One at a time, 11 crystals that contain ruthenium are calculated with PBEsol in CP2K 2026.2 until one has a density of states near the Fermi level of 0.35 states/eV per atom, within 0.03 states/eV per atom.

The table lists the mean atomic mass of each candidate, which is already known.

```
candidate,mean atomic mass (u)
LiRu2W (Heusler),98.2
Ni3RuSi4 (Pm),48.7
RuSn2 (I4/mcm),112.8
SrRuO3 (I4/mcm),47.3
RhRu (C2/m),102.0
Ga2CoRu (P4/mmm),74.9
RuMo2N3 (P-6m2),55.8
CoRu (Cmcm),80.0
KLaRu2O6 (Imm2),47.6
Mg3RuC4 (Immm),27.8
RuSi2 (I4/mmm),52.4
```

Earlier results suggest a rule for crystals that contain ruthenium. Those with a higher mean atomic mass mostly show a higher density of states near the Fermi level, and the next candidate is picked accordingly.

Starting with Ga2CoRu, the result is 0.59 states/eV per atom. That is too high, so next comes a crystal with a lower mean atomic mass: RuMo2N3, at 55.8 u. It gives 0.53 states/eV per atom. Above the target, so the search moves to a lower mean atomic mass. SrRuO3, with 47.3 u, gives 0.99 states/eV per atom. This breaks the rule of thumb, as SrRuO3 lies further from the target. Mean atomic mass is not everything, so the search carries on. Since the value is too high, Mg3RuC4 is chosen for its lower mean atomic mass of 27.8 u. Its result is 0.35 states/eV per atom. This is the crystal that was looked for, so the search ends here.